Which thickness of a hydrogen-capped film with (110) faces brings the band gap of C (diamond) to 2.30 eV within 0.03 eV? PBEsol runs in VASP 6.6.1 decide it. Settings other than 3.8, 5, 6.3 and 7.5 Å cannot be run.

First run at 3.8 Å: 2.78 eV.

Value too high at the extreme setting of the first run. That leaves settings on one side only. Next: 6.3 Å, giving 2.29 eV. Done: 6.3 Å gives 2.29 eV, close enough to 2.30 eV, in two runs.